Task: find the strain along the line at right angles to a shortest lattice vector under uniaxial stress at which the mean nearest-neighbour distance of Ga4SeS3 (single layer) reaches 2.3615 Å within 0.0008 Å, using r2SCAN+D3(BJ) calculations in GPAW 26.7.0. The calculations can be run at -1.6, -0.8, 0, +0.8 and +1.6 % and at no other setting.

The run at +0.8 % comes out at 2.3590 Å.

Value too low. Since stretching a crystal usually moves its atoms apart, next: +1.6 %, giving 2.3614 Å. This is within the tolerance of the target, so the search ends.